Candidates: 10 crystals that contain nitrogen. Wanted: a transverse speed of sound of 2.72 km/s, tolerance 0.10 km/s. The transverse speed of sound is computed candidate by candidate with LAK in VASP. Candidates and their known mean atomic mass:

```json
[
  {"candidate": "BN (zinc blende)", "mean atomic mass (u)": 12.4},
  {"candidate": "TiN (rock salt)", "mean atomic mass (u)": 30.9},
  {"candidate": "YScAlN3 (P3m1)", "mean atomic mass (u)": 33.8},
  {"candidate": "TaN (rock salt)", "mean atomic mass (u)": 97.5},
  {"candidate": "ScInN2 (P4/mmm)", "mean atomic mass (u)": 46.9},
  {"candidate": "ZrN (rock salt)", "mean atomic mass (u)": 52.6},
  {"candidate": "YGaN2 (P-4m2)", "mean atomic mass (u)": 46.7},
  {"candidate": "ScN (rock salt)", "mean atomic mass (u)": 29.5},
  {"candidate": "HfN (rock salt)", "mean atomic mass (u)": 96.2},
  {"candidate": "GaN (zinc blende)", "mean atomic mass (u)": 41.9}
]
```

Known trend for crystals that contain nitrogen: as mean atomic mass rises, transverse speed of sound mostly falls. The choice of candidates follows this.

1. Candidate 1 is GaN. The calculated transverse speed of sound is 3.88 km/s.
2. That is too high. Next comes a crystal with a higher mean atomic mass: ScInN2, at 46.9 u. It gives 4.33 km/s.
3. ScInN2 went the wrong way. So the mean atomic mass alone does not decide the result. The search continues. To lower the result, we choose ZrN, whose mean atomic mass of 52.6 u is higher. The calculation gives 4.64 km/s.
4. Unexpected: ZrN ends up further from the target. The mean atomic mass is not the whole story. The search continues. A result that high called for a higher mean atomic mass. The next candidate, HfN, with a mean atomic mass of 96.2 u, gave 3.46 km/s.
5. The result is above the target. TaN has a higher mean atomic mass (97.5 u) and is tried next. It gives 2.66 km/s.

The target was 2.72 km/s. This crystal meets it. No further candidates are needed.